The question is which of 11 crystals that contain silicon has a band gap of 2.62 eV, within 0.10 eV. I calculated the band gap one candidate at a time with HSE06 in PySCF. Before these calculations, the geometries had already been relaxed with r2SCAN. The table below gives the known mean atomic mass of each candidate.

```
candidate	mean atomic mass (u)
SiGe (P3m1)	50
SnSiO4 (Cmmm)	35
Si5GeSn2 (Cmm2)	56
LiAlSi (half-Heusler)	21
SiC5 (P3m1)	15
SiGe (P-3m1)	50
Ba3SiO (Pm-3m)	91
SiGe3 (P2_1/m)	61
Si3Ge5 (Amm2)	56
SiGeO4 (Cmmm)	27
Si3Sn (P-4m2)	51
```

In earlier results for crystals that contain silicon, the ones with a higher mean atomic mass mostly had a smaller band gap, which is what I used here. I started with LiAlSi, which gives 0.71 eV. To bring the value up, SiC5 is chosen for its lower mean atomic mass (15 u). Result: 2.65 eV. This is the one, and the search ends here.